This search targets a volume per atom of 24.77 Å³ (within 0.05 Å³) for KYS2 (R-3m), varying the biaxial strain in the (0001) plane. All runs use PBEsol in VASP 6.6.1. Runs can be performed at -1.5, -0.75, 0, +0.75 and +1.5 %, but not at any intermediate setting.

Our first run is at 0 % and gives 25.05 Å³.

Because stretching a crystal usually gives it more volume, a value that is too high points toward -0.75 %. That run gives 24.80 Å³.

This is within the tolerance, so the search ends here after two runs.